Selecting one of the films that contain phosphorus by its maximum atomic spin moment

We search 9 films that contain phosphorus for a maximum atomic spin moment of 1.369 μB within 0.050 μB. The maximum atomic spin moment of each candidate is calculated separately with PBE in Quantum ESPRESSO 7.5.

We list the mean nearest-neighbour distance of the candidates in the table below. The values are taken from earlier calculations.

| candidate | crystal structure | film | mean nearest-neighbour distance (Å) |
|---|---|---|---|
| Fe2CuAuP2(001) | – | 8 Å, P at the surface | 2.696 |
| Cr2AsP(010) | – | 7 Å, P at the surface | 2.384 |
| Nb3Mn3As4P2(10-10) | – | 9 Å, P at the surface | 2.482 |
| Mn3AsP2(001) | – | 9 Å, As at the surface | 2.299 |
| VMnP(100) | P4/nmm | 3.5 Å | 2.386 |
| MnP(001) | Pnma | 5.9 Å | 2.278 |
| Mn3BP2(001) | – | 9 Å, B at the surface | 2.163 |
| VPO4(100) | I-4 | 7.9 Å | 1.607 |
| CsFeMoP2(100) | I-4m2 | 7.9 Å | 2.573 |

Among films that contain phosphorus, a larger mean nearest-neighbour distance mostly goes with a larger maximum atomic spin moment. This is known from earlier results. We use it to choose the next candidate. Candidate 1 is Nb3Mn3As4P2(10-10). Its maximum atomic spin moment is 3.275 μB. Since the value is too high, VPO4(100) is taken next for its smaller mean nearest-neighbour distance of 1.607 Å. The result is 1.396 μB. This crystal meets the target within the tolerance. The search is complete.